## Locating the biaxial strain in the (001) plane at which Mg2Cd2TeSe3 (Cm) reached the desired volume per atom

The search concerned Mg2Cd2TeSe3 (Cm): at which biaxial strain in the (001) plane would its volume per atom be 30.537 Å³, within 0.040 Å³? It was carried out with PBE in Quantum ESPRESSO. Only the settings -1.2, 0, +1.2 and +2.4 % were open to calculation.

A first run was made at 0 %. It gave 29.982 Å³. Because stretching a crystal usually gives it more volume, and the value up to this point was too low, +2.4 % was taken as the next setting. It yielded 30.514 Å³. This result met the target of 30.537 Å³ within the tolerance, which ended the search after two runs.